InCuO2 (R-3m): finding the share of In replaced by Al that gives the wanted density

We look for the share of In replaced by Al at which the density of InCuO2 (R-3m) reaches 5.601 g/cm³, within 0.070 g/cm³, and answer this with MACE-MPA-0 calculations in MACE. At present the workflow accepts just the settings 0, 33.3, 66.7 and 100 %.

The first result is 6.063 g/cm³, at 0 %. At the outermost setting the first run gives a value that is too high. The remaining candidates all lie on one side, and the next run, with 66.7 %, gives 5.457 g/cm³. The target lies between the results at 0 % and 66.7 %, so we run 33.3 % next, which lies between them. It gives 5.824 g/cm³. The search ends without a match. Settings 33.3 % and 66.7 % are neighbours and enclose 5.601 g/cm³, yet both miss the tolerance. Of the two, 66.7 % gives the closer value, 5.457 g/cm³, and a linear estimate places the target near 54 %.